# Screening sheets that contain titanium for a chosen value of ionisation energy

Which of the 12 sheets that contain titanium has an ionisation energy of 6.789 eV, within 0.050 eV? We calculate the ionisation energy of one candidate after another with r2SCAN in VASP. The geometries were taken from an earlier relaxation with PBE, a method different from the one used here. From earlier calculations, the band gap of each candidate is already known, and the values are listed below.

| candidate | band gap (eV) |
|---|---|
| TiSeS | 0.605 |
| TiSnF8 | 4.274 |
| TiSe2 | 0.914 |
| ZrHfTiS6 | 1.063 |
| HfTiSe3S | 0.244 |
| TiBrN | 0.914 |
| ZrTiPtS6 | 1.175 |
| TiS2 | 1.033 |
| Ti2Se3S | 0.789 |
| TiSnS4 | 0.360 |
| TiSnTeSe2S | 0.204 |
| ZrTiSnS6 | 0.820 |

Earlier results for sheets that contain titanium show that those with a larger band gap mostly have a higher ionisation energy, and we use this to guide the choice of the next candidate.

The search starts with TiS2, for which the result is 7.073 eV.

That is too high, so the next candidate should have a smaller band gap: ZrTiSnS6, with 0.820 eV, which gives 6.769 eV.

This is the crystal we were looking for, so the search ends here after two runs.